Share of Li replaced by Na needed for a chosen lattice parameter a in LiGe2N3 (Cmc2_1)

Question: at which share of Li replaced by Na does the lattice parameter a of LiGe2N3 (Cmc2_1) reach 9.89 Å, within 0.02 Å? We answer this with PBEsol calculations in VASP. Runs can be done at 0, 25, 50, 75 and 100 % and nowhere else. Any answer has to come from one of these settings.

The search begins at 0 %, with a result of 9.55 Å. The opening run used one end of the settings. Its value is below what we want. Only the settings on one side can help now. With 25 %, the result is 9.66 Å. Drawing a straight line through the last two results gives about 77 %. The next run is at 75 %, the nearest option. The result is 9.82 Å. A straight line through the last two points hits the target near 97 %. Running at 100 %, the closest setting, gives 9.89 Å. The result falls within the tolerance. The search is done, with four runs in total.